Task: find the share of Te replaced by S at which Zn4Te3Se (R3m) has a lattice parameter c of 13.56 Å, give or take 0.06 Å. Each run uses PBE in GPAW. The available settings are 0, 16.7, 50, 83.3 and 100 %. No others can be run.

A first calculation at 83.3 % gives 13.15 Å.

That is too low. One run cannot show which way to go, so we try a second setting, at 100 %. It gives 12.93 Å.

A straight line through the last two runs reaches the target at about 52 %. The nearest setting available is 50 %. It gives 13.57 Å.

This meets the target of 13.56 Å. We stop here.